**Determination of the strain along [001] under uniaxial stress at which Na4SnO4 (P-1) reaches a target volume per atom**

The question is at which strain along [001] under uniaxial stress the volume per atom of Na4SnO4 (P-1) equals 15.45 Å³, to within 0.01 Å³. It is answered by PBE calculations carried out in VASP. Runs are available only at the following settings: -2, -1, 0, +1 and +2 %.

At −1 %, the calculated value is 15.51 Å³. The current result is too high. It is known that stretching a crystal usually gives it more volume. Accordingly, −2 % is chosen next. Result: 15.45 Å³. The tolerance is met. No further runs are made.